For WP2 (C2/m), we searched for the pressure at which the density equals 9.37 g/cm³ to within 0.01 g/cm³, using PBE as implemented in VASP. Runs could be performed only at 0, 1.5, 3, 4.5 and 6 GPa.

Starting at 3 GPa, we obtain 9.31 g/cm³. Our value is too low. We know that pressure raises the density, so the next setting to try is 4.5 GPa, and it yields 9.37 g/cm³. This value is close enough to the target of 9.37 g/cm³, and no further runs are needed.